**Search over thickness of a film with (001) faces for a target density of states near the Fermi level in NbGe2 (I4/mmm)**

At what thickness of a film with (001) faces does the density of states near the Fermi level of NbGe2 (I4/mmm) come to 0.388 states/eV per atom, within 0.020 states/eV per atom? To answer this, we ran calculations with PBEsol in VASP 6.6.1 at a sequence of settings. Our runs are restricted to 4.2, 8.5, 12.7 and 17 Å, which means any answer must come from among these points.

The first run, at 17 Å, gave 0.319 states/eV per atom. Since the first result was too low and had come from a setting at the edge of the range, every remaining candidate lay on a single side of it. The search moved to 12.7 Å, and this run gave 0.340 states/eV per atom. Since the previous step moved the right way without reaching the target, the next run was placed further on, at 8.5 Å, giving 0.383 states/eV per atom. This lies within the tolerance, so the search ended here after three runs.